Calculations with PBE+rVV10L in VASP 6.6.1 were made one candidate at a time to find which of 11 crystals that contain zirconium had a formation energy of -3.547 eV/atom, with a tolerance of 0.100 eV/atom. Previous calculations supplied the volume per atom of all candidates, which are set out in the following table.

| candidate | structure | volume per atom (Å³) |
|---|---|---|
| ZrNbC2 | P4/mmm | 12.10 |
| ZrVMnOs | F-43m | 14.79 |
| ZrWS4 | P-6m2 | 20.33 |
| Zr2SiPb | Pmn2_1 | 21.34 |
| Zr3GeO8 | C2/m | 12.13 |
| Zr2SiGe | Pmn2_1 | 18.28 |
| Zr3Ge4Sn | P-43m | 29.42 |
| Zr2SiAs | Pmn2_1 | 18.37 |
| ZrTiSe4 | Imma | 23.93 |
| ZrHfO4 | P-4m2 | 11.25 |
| Sr2ZrTiO6 | P4mm | 13.39 |

Earlier results for crystals that contain zirconium had shown that those with a larger volume per atom mostly had a higher formation energy, and this guided the choice. The first candidate was ZrNbC2, whose formation energy came out at -0.744 eV/atom. The result exceeded the target, and a candidate with a smaller volume per atom was chosen, ZrHfO4 at 11.25 Å³. This gave -3.552 eV/atom. It was thus the crystal that had been looked for, with a result matching the target of -3.547 eV/atom.